### Finding the thickness of a hydrogen-capped film with (10-10) faces that gives GeC (wurtzite) a chosen minimum direct gap

The question is at which thickness of a hydrogen-capped film with (10-10) faces the minimum direct gap of GeC (wurtzite) reaches 2.92 eV, within 0.02 eV. Calculations with PBEsol in GPAW answer it. The calculations cover only the settings 5.6, 8.4, 11.2 and 14 Å.

Starting at 14 Å, the value is 2.44 eV. The opening run used the extreme setting at one end. Its result was too low. So the search moves inward to 11.2 Å. This gives 2.51 eV. The target is not yet reached, though the step went the right way. The next run at 5.6 Å gives 2.92 eV. This is within the tolerance. The search ends here.